# Which of the crystals of three elements has the wanted minimum direct gap?

In this exercise, the minimum direct gap of 10 crystals of three elements is calculated one at a time with r2SCAN+rVV10 in VASP 6.6.1 until one comes within 0.100 eV of 1.024 eV. Structures were not relaxed with the method used here but earlier, with r2SCAN.

Below, the known mean atomic mass of each candidate is listed:

```
candidate  structure  mean atomic mass (u)
Si3GeO8         Pmmm                    24
Cd4Te3Se        Pmm2                   114
AlIn3As4        P3m1                    84
TiGeO4        P2_1/c                    31
Sr4P2O        I4/mmm                    61
Mg2ZnO3        P-6m2                    27
Sn2SeS3         R-3m                    69
PbSe2O5       P2_1/c                    56
FeBO3           R-3c                    23
AlInO3      P6_3/mmc                    38
```

For crystals of three elements, the mean atomic mass and the minimum direct gap mostly move in opposite directions in earlier results, with a higher mean atomic mass going with a smaller minimum direct gap. The choice below follows this. The search begins with Si3GeO8, whose minimum direct gap is 4.857 eV. Since the result is too high, we pick a crystal with a higher mean atomic mass, namely Cd4Te3Se (114 u), and get 0.931 eV. So Cd4Te3Se is the answer, with 0.931 eV, found after two runs.